**Finding the biaxial strain in the (10-10) plane at which BN (wurtzite) reaches a target mean nearest-neighbour distance**

The aim is the biaxial strain in the (10-10) plane at which BN (wurtzite) has a mean nearest-neighbour distance of 1.5677 Å, to within 0.0020 Å. Calculations use revPBE in SIESTA 5.4.2. Runs are restricted to -0.8, 0, +0.8 and +1.6 %, and the search is confined to these settings.

Starting at 0 %, the result is 1.5717 Å. It is known that stretching a crystal usually moves its atoms apart. Because the current value is too high, the next run used −0.8 % and obtained 1.5633 Å. The search ends without a match. The target of 1.5677 Å lies between the results for −0.8 % and 0 %, which are adjacent settings, yet both miss the tolerance. Of the two, 0 % comes closest with 1.5717 Å. Linear interpolation puts the target near −0.38 %.